Tuning the density of Sn (diamond) by biaxial strain in the (111) plane

For Sn (diamond), which biaxial strain in the (111) plane gives a density of 5.56 g/cm³, within 0.01 g/cm³? Each run is a PBEsol calculation in Quantum ESPRESSO. Only the following settings are available: -1, 0, +1 and +2 %.

A first calculation at -1 % yields 5.71 g/cm³.

Because stretching a crystal usually lowers its density and the current value is too high, the next setting to try is +1 %. This yields 5.56 g/cm³. This lies within the tolerance. The search ends.